We seek the strain along [1-100] under uniaxial stress for which the volume per atom of SiC (R3m) equals 10.30 Å³ within 0.01 Å³. The calculations are done with PET-OMAD-S using UPET. Only the settings -1.5, -0.75, 0, +0.75 and +1.5 % were available for the runs.

The first run, at 0 %, gives 10.35 Å³. The result so far is too high. It is known that stretching a crystal usually gives it more volume. The next run therefore uses −0.75 %. It gives 10.30 Å³. The tolerance is met, and the search stops after two runs.